# Finding the biaxial strain in the (001) plane at which Ca2TiGeN4 (I-4) has the volume per atom we want

The goal is a volume per atom of 13.841 Å³ for Ca2TiGeN4 (I-4), within 0.010 Å³. We look for the biaxial strain in the (001) plane that gives it. The runs use PET-OMat-S+D3(BJ) in UPET. There are runs at -3, -2, -1 and 0 %. Those are the only settings we can use.

The search begins at 0 %, which gives 13.745 Å³.

At the extreme setting used first, the computed value is too low. The remaining settings lie on a single side, and -2 % is taken next. It gives 13.891 Å³.

From a straight line through the last two runs, the target sits at roughly -1.3 %. Running at -1 %, the closest option, gives 13.839 Å³.

That is close enough to the target. The search took three runs.